Screening crystals that contain tellurium for a target band gap

Among 12 crystals that contain tellurium, a crystal is sought whose band gap lies within 0.080 eV of 0.379 eV. The band gap is obtained candidate by candidate from r2SCAN calculations in VASP.

The known values of mean atomic mass for the candidates are collected in the table below.

\begin{tabular}{lr}
\hline
candidate & mean atomic mass (u) \\
\hline
Ca3Te2Se (P-6m2) & 76 \\
Nb3Ag2TeS6 (Amm2) & 68 \\
ZnCdHg4Te3Se3 (Cm) & 133 \\
AuIrTe2 (R-3m) & 161 \\
Zn4TeSe2S (Pmm2) & 72 \\
Ge4Sn4Te7Se (Cm) & 109 \\
Zn6Te5Se (C2) & 92 \\
Hg3Te2Se (P3m1) & 156 \\
Ge2Sb2Te4Se (Cm) & 109 \\
Al2TeSeS (Cc) & 59 \\
ZnSn2Te3 (P-3m1) & 114 \\
HgPb3Te4 (Pm-3m) & 167 \\
\hline
\end{tabular}

For crystals that contain tellurium, a higher mean atomic mass has mostly been accompanied by a smaller band gap in earlier results. This relation is used to direct the search.

The search started from Zn4TeSe2S, for which the calculated band gap is 1.498 eV. Since the value exceeds the target, the next candidate was chosen with a higher mean atomic mass. This is ZnSn2Te3, at 114 u, and the result was 0.000 eV. The last result is too low, so a crystal with a lower mean atomic mass was taken next: Zn6Te5Se, with a mean atomic mass of 92 u. It gave 1.687 eV. The result lies above the target. Accordingly, Ge4Sn4Te7Se was selected, whose mean atomic mass of 109 u is higher. Its calculation yielded 0.440 eV. This crystal meets the requirement, and the search is accordingly closed.